This search looks for the pressure that gives ZnSnSb2 (I-42d) a volume per atom of 30.4 Å³, within 0.1 Å³. Each run is a calculation with r2SCAN in the unnamed code. Runs were possible at a fixed set of values, namely 0, 1, 2 and 4 GPa.

We start at 0 GPa. The result is 31.5 Å³. A known effect guides the next step: pressure lowers the volume per atom. The value so far is too high. So the search moves to 2 GPa. That run gives 30.4 Å³. That is within the tolerance, so the search ends here.